Using the strain along [100] under uniaxial stress to bring the density of SrTiO3 (I4/mcm) to a wanted value

Using the unnamed code and PBEsol, we search for the strain along [100] under uniaxial stress at which SrTiO3 (I4/mcm) reaches a density of 5.156 g/cm³ within 0.004 g/cm³. Calculations are available only at the following settings: -1, 0, +1 and +2 %.

To start, we try 0 %, which gives 5.184 g/cm³.

Recall that stretching a crystal usually lowers its density. The value so far being too high, the next run takes +2 %, and the result is 5.128 g/cm³.

Next, a straight line through the two latest points suggests about +1.0 %. The nearest available choice, +1 %, yields 5.156 g/cm³.

Since this result is within the tolerance of the target, no further run is needed.